## The effective electron mass across crystals of two elements and the search for a target value

The question: which of 11 crystals of two elements has an effective electron mass of 0.52 mₑ, within 0.02 mₑ? The effective electron mass is calculated with PW91 in FLEUR, one candidate at a time. The crystal structures were relaxed beforehand with PBE.

Earlier calculations give the minimum direct gap of each candidate. The table lists these values.

| candidate | structure | minimum direct gap (eV) |
|---|---|---|
| CaF2 | fluorite | 7.42 |
| CdF2 | rutile | 2.91 |
| MgTe | wurtzite | 2.36 |
| SnC | wurtzite | 0.78 |
| ZnTe | wurtzite | 1.06 |
| Li3Bi | P6_3/mmc | 0.86 |
| MgF2 | rutile | 6.86 |
| GaN | wurtzite | 1.72 |
| MgH2 | rutile | 4.57 |
| AlH3 | R-3c | 2.25 |
| MgO | rock salt | 4.49 |

Earlier results on crystals of two elements help here. Where the minimum direct gap is larger, the effective electron mass is mostly larger. The next candidate is chosen on this basis.

1. First candidate: MgH2, with an effective electron mass of 0.48 mₑ.
2. Too low. The next choice is MgF2, whose minimum direct gap is larger, at 6.86 eV. Its result is 0.53 mₑ.

That crystal meets the target of 0.52 mₑ. The search ends after two runs.